Which of 13 crystals that contain zinc has a band gap of 3.71 eV, within 0.10 eV? The band gap is calculated with WC in Elk, one candidate at a time. Structures had been relaxed with PBEsol before these calculations.

The table lists the known mean atomic mass for each candidate.

```
candidate                 mean atomic mass (u)
ZnSiAs2 (I-42d)                             61
MnZn3 (Cu3Au type)                          63
ZnSiAsP (I2_12_12_1)                        50
MgZnSe2 (R3m)                               62
Mg3ZnSe2S2 (Cmmm)                           45
ZnHgS2 (P3m1)                               83
ZnO (zinc blende)                           41
KZnF3 (cubic perovskite)                    32
LaZn (CsCl type)                           102
ZrZn2 (cubic Laves)                         74
Mg3ZnO4 (Pmmm)                              25
KZnAs (P6_3/mmc)                            60
NbZn3 (Cu3Au type)                          72
```

Among crystals that contain zinc, a higher mean atomic mass has mostly gone with a smaller band gap in earlier results. The choice follows this trend.

The first candidate is Mg3ZnSe2S2, with a band gap of 1.12 eV. Since the value is too low, KZnF3 is tried next for its lower mean atomic mass of 32 u. It gives 3.73 eV. That matches 3.71 eV within the tolerance. The search stops after two runs.